To find out which biaxial strain in the (0001) plane gives ZnS (P6_3mc) an in-plane stress of 1.5 GPa, within 0.3 GPa, we carry out a series of PBEsol calculations in VASP. Calculations are available only at the following settings: -2, -1, +1 and +2 %.

The search opens with a run at −2 %, which gives −3.4 GPa. The value so far is too low. Since more stretching needs more tensile stress, the next setting to try is −1 %, which gives −1.6 GPa. A straight line through the last two runs reaches the target at about +0.7 %. The nearest available setting is +1 %, which gives 1.5 GPa. Since this agrees with 1.5 GPa within the tolerance, the search is complete after three runs.